For TiGeO4 (F-43m), we vary the pressure and calculate the mean nearest-neighbour distance with BLYP in SIESTA 5.4.2 until it meets 1.757 Å, within 0.002 Å. The search is limited to the settings 0, 1.5, 3, 4.5 and 6 GPa.

At 0 GPa, the first calculation yields 1.783 Å. Because pressure usually brings the atoms closer together, a result that is too high points to 1.5 GPa as the next setting. That run gives 1.774 Å. The last two runs, joined by a straight line, point to roughly 4.3 GPa. At 4.5 GPa, the nearest available setting, the result is 1.756 Å. The target of 1.757 Å is met within the tolerance, so no further run is needed.